Using PBE+D3(BJ) in the unnamed plane-wave code, I searched 9 crystals of three elements for a density of 6.9 g/cm³, within 0.1 g/cm³, one calculation at a time. Each candidate's mean atomic mass was available before the search:

\begin{tabular}{lrr}
\hline
candidate & structure & mean atomic mass (u) \\
\hline
Sb4Te3S3 & Cm & 97 \\
NbMoS4 & P-6m2 & 53 \\
HfSeS & P2/m & 97 \\
Bi3SbTe6 & C2/m & 151 \\
ReWS4 & P-6m2 & 83 \\
Ga2CdSb2 & Cmmm & 99 \\
PtTeSe & P3m1 & 134 \\
GaTlS2 & P-6m2 & 85 \\
ZrPtS4 & P2/m & 69 \\
\hline
\end{tabular}

Among crystals of three elements, earlier results suggest that a higher mean atomic mass mostly goes with a higher density. That gave me a way to choose.

The search opens with GaTlS2, whose density turns out to be 5.7 g/cm³.

That is too low, so next comes a crystal with a higher mean atomic mass: Sb4Te3S3, with 97 u. It gives 5.8 g/cm³.

The value is too low, so the next candidate has a higher mean atomic mass: PtTeSe, at 134 u, giving 10.2 g/cm³.

Drawing a straight line through the last two results, I expect the target near a mean atomic mass of 106 u. The closest candidate left is Ga2CdSb2, at 99 u, which gives 6.9 g/cm³.

So this is the crystal the search was meant to find.